### Search for a target band gap among crystals that contain oxygen

This record addresses the following question: which of 10 crystals that contain oxygen has a band gap of 3.17 eV, within 0.10 eV? The band gap is calculated for one candidate at a time with LDA in GPAW. The geometries used here were obtained from an earlier relaxation with PBE.

The following table gives the known mean atomic mass for all candidates.

| candidate | mean atomic mass (u) |
|---|---|
| SiO2 (Fd-3m) | 20.0 |
| ZnCdGe2O6 (R3) | 41.9 |
| Sc3AlO6 (R3) | 25.8 |
| Sr2HfTiO6 (I4/m) | 49.8 |
| Cs3Ta2NbO9 (P-3m1) | 66.5 |
| BeO (wurtzite) | 12.5 |
| Sr2HfTiO6 (P4mm) | 49.8 |
| Sr2ZrNbO6 (P4/mmm) | 45.5 |
| NaH6SO6F (R3) | 11.7 |
| Zr2TiPb3O9 (P3m1) | 66.4 |

In earlier results for crystals that contain oxygen, the band gap was mostly smaller when the mean atomic mass was higher. This tendency is used to select among the candidates.

1. The first candidate is SiO2, with a band gap of 5.24 eV.
2. The value is above the target. Next comes a crystal with a higher mean atomic mass: ZnCdGe2O6, at 41.9 u. Its result is 1.54 eV.
3. The straight line through the two most recent results reaches the target at a mean atomic mass of about 32.3 u. Sc3AlO6, whose mean atomic mass of 25.8 u is nearest, yields 4.22 eV.

The search closes here without a result. According to the results collected and the rule used to guide the search, a crystal meeting the aim would have a mean atomic mass from 25.8 u to 41.9 u, and no untried candidate lies in this range. The closest approach, 4.22 eV, belongs to Sc3AlO6.